### Pressure required for a given effective electron mass of VPb2Se2ClO8 (P2_1)

Calculations with PBEsol in VASP are used to find the pressure that gives VPb2Se2ClO8 (P2_1) an effective electron mass of 2.01 mₑ, with a tolerance of 0.01 mₑ. Runs are available at 0, 2, 4 and 6 GPa and at no intermediate or further settings.

The first calculation is done at 6 GPa and gives 1.98 mₑ. The first run used a setting at one end of the available range, and the result was too low. Only settings on one side are therefore left, and 4 GPa was run next. It gave 2.02 mₑ. This is sufficiently close to the target of 2.01 mₑ, so the search ends after two runs. Interpolated between the calculated points, the setting for exactly 2.01 mₑ is about 4.50 GPa.